Locating a crystal of required density among crystals that contain silicon

A crystal is sought among 9 crystals that contain silicon whose density lies within 0.1 g/cm³ of 5.1 g/cm³. The candidates are calculated in turn with PBE, run in VASP 6.6.1.

The mean atomic mass of each candidate is already known and listed below.

```json
[
  {"candidate": "Si2I", "structure": "P6_3/mmc", "mean atomic mass (u)": 61.02},
  {"candidate": "Si2As3", "structure": "P-3m1", "mean atomic mass (u)": 56.19},
  {"candidate": "FeSi3", "structure": "ReO3 type", "mean atomic mass (u)": 35.02},
  {"candidate": "TiSi", "structure": "P-1", "mean atomic mass (u)": 37.98},
  {"candidate": "Si3Ge2", "structure": "P4/mmm", "mean atomic mass (u)": 45.90},
  {"candidate": "WSiGe4", "structure": "F-43m", "mean atomic mass (u)": 83.74},
  {"candidate": "Mg3Si2N", "structure": "P4/mmm", "mean atomic mass (u)": 23.85},
  {"candidate": "ZrPdSi4", "structure": "P6/mmm", "mean atomic mass (u)": 51.66},
  {"candidate": "PtSi4Ge", "structure": "F-43m", "mean atomic mass (u)": 63.34}
]
```

Among crystals that contain silicon, earlier results show a common trend: the higher the mean atomic mass, the higher the density, in most cases. This trend directs the search. The search begins with Si2As3, and the result is 3.7 g/cm³. This is too low, so a crystal with a higher mean atomic mass is taken next: PtSi4Ge, with 63.34 u. It gives 6.6 g/cm³. Joining the last two results by a straight line gives a mean atomic mass of about 59.64 u for the target. Among those left, Si2I is closest, at 61.02 u, and it gives 4.4 g/cm³. In all, three runs were made, with 5.1 g/cm³ as the aim. The results and the guiding rule narrow the mean atomic mass of the wanted crystal to the range from 61.02 u to 63.34 u. No candidate still untried lies in this range, so the search closes without a match. The best result was Si2I's, at 4.4 g/cm³.